Finding the share of Ge replaced by Si that gives Ge (P4_32_12) a chosen density

MACE-MPA-0 calculations in MACE are used to find the share of Ge replaced by Si at which the density of Ge (P4_32_12) equals 3.51 g/cm³ to within 0.10 g/cm³. Runs are available at 0, 33.3, 50, 75 and 100 % and at no other settings.

The search opens with a run at 100 %, which gives 2.59 g/cm³. With the starting setting at the edge of what is available and its result below the target, the search can only proceed in one direction. It moves to 50 %, where the calculation returns 4.23 g/cm³. Fitting a straight line through the last two runs, we expect the target near 72 %. The closest setting available is 75 %, and there the result is 3.48 g/cm³. With this result inside the tolerance, we stop after three runs.